For GaIn2Te2Se (Immm), the aim was to find the pressure at which the lattice parameter a came to 4.1416 Å, to within 0.0040 Å. This was done by calculations with PBEsol, using VASP 6.6.1. No settings other than 0, 1, 2 and 3 GPa could be used for the runs.

A first run was made at 0 GPa. It gave 4.1657 Å. So far the result had been too high. It is known that pressure usually shortens the lattice parameters. The search therefore moved to 1 GPa, and this gave 4.1404 Å. It fell within the tolerance, so the search stopped at this point. By interpolation between the runs, exactly 4.1416 Å corresponded to about 0.95 GPa.